We seek the biaxial strain in the (110) plane that brings the band gap of CdSe (zinc blende) to 1.095 eV. The tolerance is 0.009 eV. Calculations use mBEEF in VASP. Calculations are available only at 0, +0.8, +1.6 and +2.4 %.

The first run, at 0 %, gives 1.217 eV. The search began at an end of the available settings. That result exceeds the target. The next candidate is +1.6 %, on the only side left. It yields 1.095 eV. This is within the tolerance of the target, so the search stops.